**Identifying a crystal with a required substitution energy among sulfur-doped crystals**

The aim of this search is to identify, among 10 sulfur-doped crystals, one whose substitution energy equals 4.414 eV to within 0.200 eV. Each candidate was calculated individually with MACE at the MACE-MPA-0+D3(BJ) level. The following table lists, for each candidate, the change in volume per atom established in earlier calculations.

\begin{tabular}{lrrr}
\hline
candidate & crystal structure & defect & change in volume (\%) \\
\hline
Rb2IBr & P4/mmm & S-doped, cell of 32 atoms & 0.4 \\
GaCuO2 & Pna2\_1 & S-doped, cell of 32 atoms & 2.2 \\
In2CdSe4 & P-42m & S-doped, cell of 28 atoms & -0.7 \\
ZrCdN2 & R-3m & S-doped, cell of 28 atoms & 3.3 \\
Sb2TeSe2 & R3m & S-doped, cell of 35 atoms & -0.9 \\
Sr3Al2O6 & I4/mmm & S-doped, cell of 44 atoms & 3.5 \\
MgZn2O3 & Pmm2 & S-doped, cell of 48 atoms & 2.0 \\
Ga4As3P & P-43m & S-doped, cell of 32 atoms & 0.1 \\
AlCuO2 & P6\_3/mmc & S-doped, cell of 32 atoms & 4.2 \\
Ga2In2TeSe3 & P3m1 & S-doped, cell of 32 atoms & -0.7 \\
\hline
\end{tabular}

For sulfur-doped crystals, earlier calculations indicate that the substitution energy is mostly higher where the change in volume per atom is larger. This relation informed the order in which candidates were examined.

1. The first calculation, for S-doped Sb2TeSe2, yields a substitution energy of −0.173 eV.
2. This is too low, so a crystal with a larger change in volume per atom was chosen next: S-doped Sr3Al2O6, with a change in volume per atom of 3.5 %. It gives 4.497 eV.

This crystal meets the requirement, and no further candidates were examined.